## Looking among films with (001) faces for a given ionisation energy

The question is which of 11 films with (001) faces has an ionisation energy of 8.779 eV, within 0.100 eV. We calculate the ionisation energy one candidate at a time, with PBE in GPAW. The crystal structures were relaxed beforehand with PBEsol. Before choosing, we list the band gap of each candidate, which earlier calculations have already provided.

| candidate | crystal structure | film | band gap (eV) |
|---|---|---|---|
| Si3Ge(001) | P2/m | 6.7 Å, H-capped | 1.1 |
| Li3Cu2I5(001) | – | 15 Å, Cu at the surface | 0.4 |
| CO2(001) | P4_12_12 | 4.2 Å | 5.4 |
| KCl(001) | rock salt | 6.2 Å | 4.9 |
| PbSe(001) | rock salt | 9.1 Å | 0.7 |
| KF(001) | rock salt | 21.2 Å | 5.0 |
| ZrO2(001) | I4_1/amd | 13.3 Å | 3.2 |
| Sc2GaN3(001) | I4/mmm | 6.6 Å | 1.0 |
| Ti2SeO3(001) | – | 9 Å, Se at the surface | 1.7 |
| InS(001) | Pnnm | 7.9 Å | 1.3 |
| YNbO4(001) | P2/c | 10.5 Å | 3.5 |

Earlier results for films with (001) faces show that those with a larger band gap mostly have a higher ionisation energy, and this guides the choice.

For Si3Ge(001), the first candidate, the ionisation energy is 4.516 eV. Too low. The next candidate, CO2(001), has a larger band gap of 5.4 eV and gives 8.732 eV. The search is complete after two runs, since this crystal meets the requirement.